### Finding a crystal with a set electron affinity among films with (11-20) faces

The task is to find which of 10 films with (11-20) faces has an electron affinity of 3.95 eV, within 0.09 eV. The electron affinity is calculated for one candidate at a time, with LDA in SIESTA 5.4.2.

The following table gives the band gap of each candidate. The values come from earlier calculations.

\begin{tabular}{lrrr}
\hline
candidate & crystal structure & film & band gap (eV) \\
\hline
MgCdTe2(11-20) & P3m1 & 6.9 Å & 2.292 \\
In2SiS(11-20) & R3m & 4.3 Å & 1.461 \\
MgZnSeS(11-20) & P3m1 & 4.0 Å & 3.316 \\
CdSnAs2(11-20) & R-3m & 4.0 Å & 1.002 \\
MgPbTeSe(11-20) & R3m & 8.5 Å & 1.373 \\
Mg4Se3S(11-20) & R3m & 6.2 Å & 2.700 \\
BeGeAs2(11-20) & R3m & 3.8 Å & 0.883 \\
Ge3Sn(11-20) & R3m & 6.4 Å, H-capped & 1.036 \\
Ba2PCl(11-20) & R-3m & 4.6 Å & 1.870 \\
Li2S(11-20) & P6\_3/mmc & 7.8 Å & 3.264 \\
\hline
\end{tabular}

The choice of candidates is guided by earlier results. For films with (11-20) faces, those with a larger band gap mostly have a smaller electron affinity. The search starts with BeGeAs2(11-20). The result is 4.58 eV. The target is lower than this. A larger band gap is needed. MgPbTeSe(11-20), with 1.373 eV, yields 3.65 eV. A linear estimate gives about 1.215 eV for the band gap. Among the remaining crystals, Ge3Sn(11-20) at 1.036 eV is nearest. It gives 3.66 eV. Too low a value calls for a smaller band gap. The next candidate is CdSnAs2(11-20), at 1.002 eV. The result is 4.11 eV. This search found no crystal that meets the target of 3.95 eV. After four runs, the expected band gap lies between 1.002 eV and 1.036 eV. None of the candidates not yet tried has a value there. The closest result came from CdSnAs2(11-20), at 4.11 eV.